## Searching films with (100) faces that contain selenium for a target surface energy

This part of the data set looks for a crystal among 12 films with (100) faces that contain selenium whose surface energy is 0.087 J/m², to within 0.020 J/m². Candidates are calculated one after the other with PET-OMat-S in UPET.

Earlier calculations give the mean nearest-neighbour distance of each candidate, and these values are listed in the following table.

```json
[
  {"candidate": "Cu2GeSe2S(100)", "crystal structure": "Cmc2_1", "film": "17.3 Å", "mean nearest-neighbour distance (Å)": 2.3119},
  {"candidate": "BeAg2SnSe4(100)", "crystal structure": "I-4", "film": "11.8 Å", "mean nearest-neighbour distance (Å)": 2.3958},
  {"candidate": "LaBiSe2O(100)", "crystal structure": "P4/nmm", "film": "6.2 Å", "mean nearest-neighbour distance (Å)": 2.5490},
  {"candidate": "Al2CuAsSe2(100)", "crystal structure": "I-4m2", "film": "9.9 Å", "mean nearest-neighbour distance (Å)": 2.4170},
  {"candidate": "Zn4CdTe4Se(100)", "crystal structure": "Imm2", "film": "8.6 Å", "mean nearest-neighbour distance (Å)": 2.5827},
  {"candidate": "Ga2SeS(100)", "crystal structure": "Pmn2_1", "film": "9.3 Å", "mean nearest-neighbour distance (Å)": 2.3405},
  {"candidate": "AlInTl2Se4(100)", "crystal structure": "I-42m", "film": "8.0 Å", "mean nearest-neighbour distance (Å)": 2.6766},
  {"candidate": "ZrSeO(100)", "crystal structure": "P4/nmm", "film": "9.1 Å", "mean nearest-neighbour distance (Å)": 2.3654},
  {"candidate": "GaPSe4(100)", "crystal structure": "I-4", "film": "9.0 Å", "mean nearest-neighbour distance (Å)": 2.2609},
  {"candidate": "Zn5Se2S3(100)", "crystal structure": "C2", "film": "4.3 Å", "mean nearest-neighbour distance (Å)": 2.2570},
  {"candidate": "In2SeS(100)", "crystal structure": "Pmn2_1", "film": "4.1 Å", "mean nearest-neighbour distance (Å)": 2.5505},
  {"candidate": "GaTlTeSe(100)", "crystal structure": "P4/mbm", "film": "8.5 Å", "mean nearest-neighbour distance (Å)": 2.7222}
]
```

For films with (100) faces that contain selenium, earlier results show that the mean nearest-neighbour distance and the surface energy mostly move in opposite directions, with a larger mean nearest-neighbour distance usually meaning a lower surface energy. This pattern guided which candidates were tried. The first candidate is Zn4CdTe4Se(100), which gives 0.228 J/m². That result is too high, so the next candidate is a crystal with a larger mean nearest-neighbour distance: AlInTl2Se4(100), whose mean nearest-neighbour distance is 2.6766 Å. It gives 0.099 J/m². With this the search ended, since this crystal meets the target of 0.087 J/m², after two runs in total.